The search varies the biaxial strain in the (001) plane until the density of CsI (rock salt) matches 3.902 g/cm³ within 0.020 g/cm³, using PBEsol in VASP 6.6.1. Runs are possible at -3, -1.5, 0, +1.5 and +3 % only.

Starting at +1.5 %, the calculation gives 3.759 g/cm³.

So far the result is too low, and stretching a crystal usually lowers its density. The next run therefore uses 0 % and yields 3.861 g/cm³.

The direction is right, the step too small. The next run, at −1.5 %, gives 3.966 g/cm³.

The search ends without a match. The results for −1.5 % and 0 %, two adjacent settings, enclose 3.902 g/cm³ but both miss the tolerance. Of the two, 0 % comes closest with 3.861 g/cm³. Interpolating linearly between them gives an estimate of about −0.6 %.